Which pressure gives Al6Co2Pt (P4/mmm) a volume per atom of 15.67 Å³, within 0.05 Å³? We address this with PBE calculations in VASP 6.6.1. Calculations are available only at 0, 2, 4, 6 and 8 GPa.

The initial setting is 0 GPa. It yields 15.92 Å³.

The result to date is too high. The next step follows from the fact that pressure lowers the volume per atom. Setting 4 GPa gives 15.44 Å³.

Fitting a straight line to the last two points gives roughly 2.1 GPa. The nearest setting we can use is 2 GPa. It returns 15.67 Å³.

The search is complete after three runs, as this result lies within the tolerance.